**LiGaSe2 (R3m): adjusting thickness of a film with (11-20) faces to reach a set minimum direct gap**

At what thickness of a film with (11-20) faces does LiGaSe2 (R3m) have a minimum direct gap of 0.63 eV, within 0.10 eV? PBEsol runs in VASP are used to find out. Before these calculations, all structures had been relaxed with PBE. The available settings are 4.1, 8.1, 12.2 and 16.2 Å, and nothing in between can be run.

A first calculation at 4.1 Å returns 2.58 eV. Already at an end of the range, the first run gave a value that is too high. That leaves settings on one side only. Next is 8.1 Å, which gives 1.29 eV. That step moved toward the target, not far enough. A run at 16.2 Å yields 0.62 eV. Here the search ends, since the result is within the tolerance.

For reference, the runs in the order they were carried out:

```
thickness (Å)  minimum direct gap (eV)
4.1                               2.58
8.1                               1.29
16.2                              0.62
```